### Finding a wanted minimum optical phonon frequency among crystals that contain silicon

This section searches 13 crystals that contain silicon for a crystal with a minimum optical phonon frequency of 90.3 cm⁻¹, allowing a deviation of 4.0 cm⁻¹. Calculations with PBEsol in the unnamed plane-wave code are carried out for one candidate after another.

For each candidate, the bulk modulus has already been calculated. These values are given in the table that follows.

```
candidate           bulk modulus (GPa)
Si3CO8 (C2)                       32.9
Zr4AlSiN2 (P-6m2)                162.3
WSiO4 (Cmmm)                     305.5
NbW2Si6 (C222)                   218.2
NaSiSn (P4/nmm)                   32.4
CrSi2 (P6_422)                   211.2
CdCu3SiSnO8 (R3m)                142.0
Pd3RuSi8 (Pm-3m)                 156.0
La2CdSiO6 (R-3)                  160.2
Si3Sb4 (P31c)                     29.0
W2SiC (Pmm2)                     263.2
Ti2TaSi4Ge2 (C222)               159.5
Lu2CdSiO6 (R-3)                  144.0
```

Earlier results for crystals that contain silicon indicate that the bulk modulus and the minimum optical phonon frequency mostly rise together. Candidates with a higher bulk modulus are therefore expected to have a higher minimum optical phonon frequency.

The calculation for W2SiC, the first candidate, gives 109.5 cm⁻¹. The value exceeds the target. The next choice is NbW2Si6, which has a lower bulk modulus of 218.2 GPa, and the calculation gives 148.8 cm⁻¹. With NbW2Si6, the result moves away from the target rather than toward it. The bulk modulus is evidently not all that counts, and further candidates are needed. Because the last result is too high, the search moves to a crystal with a lower bulk modulus, namely CdCu3SiSnO8 (142.0 GPa). The result is 72.0 cm⁻¹. A straight line fitted to the previous two results reaches the target at a bulk modulus of about 160.2 GPa. Of those not yet calculated, La2CdSiO6 (160.2 GPa) comes nearest and yields 91.6 cm⁻¹. This is close enough to the target of 90.3 cm⁻¹, and the search among the crystals ends here.